Which of 11 crystals of three elements has a minimum direct gap of 6.81 eV, within 0.20 eV? The minimum direct gap is calculated for one candidate at a time with HSE06@PBE in GPAW. Structural relaxation was not part of these runs. It had been done before, with PBEsol. As a guide, the mean atomic mass of each candidate, already known, is listed in the following table.

```
candidate  structure  mean atomic mass (u)
SiGeO4           I-4                  27.5
NaMgSb        P4/nmm                  56.4
AlGa2Sb3        Imm2                  88.6
MgZn4O5       P6_3mc                  36.6
BaNaP          P-62m                  63.8
K3BrCl2        P-3m1                  44.7
HfSi5N8        F-43m                  30.8
SrNb2O6       P4/mmm                  41.0
ZrSn3C4        P-43m                  61.9
ZrHfSe4       P4/nbm                  97.6
BeHgS2          P3m1                  68.4
```

For crystals of three elements, earlier results suggest that the mean atomic mass and the minimum direct gap mostly move in opposite directions. Candidates with a higher mean atomic mass are therefore expected to have a smaller minimum direct gap. BaNaP is calculated first, and its minimum direct gap is 1.56 eV. The result lies below the target, which points to a lower mean atomic mass. The next candidate is SiGeO4, with 27.5 u, and it gives 6.77 eV. This value satisfies the tolerance, and the search among the crystals stops with this one.